The goal is a volume per atom of 31.265 Å³, within 0.900 Å³. There are 13 crystals of space group Cm to choose from, and each is calculated with PBE in VASP 6.6.1 only when needed. Below, the known mean atomic mass of each candidate is listed:

| candidate | mean atomic mass (u) |
|---|---|
| ZnCdCu4O6 | 44.0 |
| Al2GaIn3N6 | 46.0 |
| B5SbP6 | 30.1 |
| In6Sb5As | 114.4 |
| BaSrBi2Sb2 | 147.7 |
| Al2GaIn4BSb8 | 98.0 |
| GeSnSb4Se8 | 93.6 |
| Ga5AsP2N2 | 51.3 |
| AlIn5Sb6 | 111.0 |
| AlB3AsPN2 | 24.2 |
| AlInBN3 | 32.4 |
| Sc3MnBC3 | 29.6 |
| ZrHfN2 | 74.4 |

The choice is guided by earlier results for crystals of space group Cm, where a larger volume per atom is mostly found together with a higher mean atomic mass.

The first candidate is AlIn5Sb6, with a volume per atom of 35.441 Å³. That is too high, so the next candidate should have a lower mean atomic mass: GeSnSb4Se8, with 93.6 u. It gives 29.248 Å³. The last two results, joined by a straight line, point to a mean atomic mass of about 99.3 u. Of those left, Al2GaIn4BSb8 with 98.0 u is nearest. It yields 31.576 Å³. That is within the tolerance, so this crystal is the answer, found after three runs.